## Finding the biaxial strain in the (110) plane that gives Al2BAs3 (I-4m2) a chosen band gap

The aim is to find the biaxial strain in the (110) plane at which Al2BAs3 (I-4m2) has a band gap of 0.509 eV, to within 0.007 eV. Each trial setting is calculated with LDA using Quantum ESPRESSO. Runs are available at -1.5, -1, -0.5 and 0 % and at no other settings.

The first run, at 0 %, gives 0.650 eV. With the first run at a limit of the range and its value too high, the remaining choices all lie on one side. The run at -0.5 % yields 0.604 eV. Fitting a straight line through the last two runs, we expect the target near -1.53 %. The closest setting available is -1.5 %, and there the result is 0.510 eV. The result is close enough to the target of 0.509 eV, and no further runs are needed.